Which of the crystals that contain gallium reaches a target minimum direct gap

The target is a minimum direct gap of 1.3 eV, with a tolerance of 0.1 eV. We compute candidates from 11 crystals that contain gallium one after the other, using LDA in GPAW. Each candidate comes with a known mean atomic mass, as listed here:

| candidate | mean atomic mass (u) |
|---|---|
| NaGaF4 (R-3m) | 28.12 |
| ZnGa6SiN8 (Pm) | 38.99 |
| Al2GaBiAs2 (I-4m2) | 80.42 |
| Ga2Ge2O5 (P-3m1) | 40.52 |
| Ga2Te3 (Cc) | 104.45 |
| LuGaO3 (P6_3/mmc) | 58.54 |
| GaBP2 (P-6m2) | 35.62 |
| GaInAg2Te4 (I-4) | 113.84 |
| GaBiO3 (P6_3/mmc) | 65.34 |
| Ga3AlAs4 (Cm) | 66.98 |
| Ga3AsP2 (Imm2) | 57.67 |

Among crystals that contain gallium, a higher mean atomic mass has mostly gone together with a smaller minimum direct gap in earlier results, and the search makes use of this. We begin with GaInAg2Te4 and find 0.2 eV. To raise the result, we pick Al2GaBiAs2, whose mean atomic mass is lower at 80.42 u. The calculation gives 0.3 eV. Too low. Next comes Ga3AsP2, with a lower mean atomic mass of 57.67 u. We obtain 1.3 eV. The result lies within the tolerance. We take this crystal as the answer and end the search.